## Adjustment of the band gap of GaAlSb2 (Cm) by strain along [100] under uniaxial stress

The following runs, performed with PBEsol in VASP, seek the strain along [100] under uniaxial stress that brings the band gap of GaAlSb2 (Cm) to 0.628 eV, with a tolerance of 0.010 eV. Calculations are available only at the following settings: 0, +1.2, +2.4 and +3.6 %.

At +2.4 %, the initial calculation yields 0.485 eV. The value is too low, and one run alone does not indicate how the setting should change. A second calculation at +3.6 % yields 0.387 eV. A linear estimate based on the last two results places the target near +0.6 %. The closest setting that can be used is +1.2 %, and it yields 0.579 eV. Although the last step brought the value closer to the target, it was insufficient, and a run at 0 %, further along, follows. It yields 0.625 eV. At 0 % the result, 0.625 eV, lies within the tolerance of the target, and the search ends after four runs.